## The share of Sn replaced by Ge at which Sn3N4 (P6_3/m) reaches the wanted mean nearest-neighbour distance

Our aim was to tune the share of Sn replaced by Ge until the mean nearest-neighbour distance of Sn3N4 (P6_3/m) came within 0.0100 Å of 2.0328 Å. All runs were done in the unnamed code with PBEsol. The calculations could be done at 0, 33.3, 66.7, 83.3 and 100 % only.

The first run, at 83.3 %, gives 1.8512 Å. The value is below the target, but from a single run we do not know in which direction to move. A second run at 33.3 % gives 1.9230 Å. The last step went the right way but not far enough, so we went on to 0 %. It gives 2.0298 Å. We stopped here, since this result is within the tolerance. In total the search took three runs.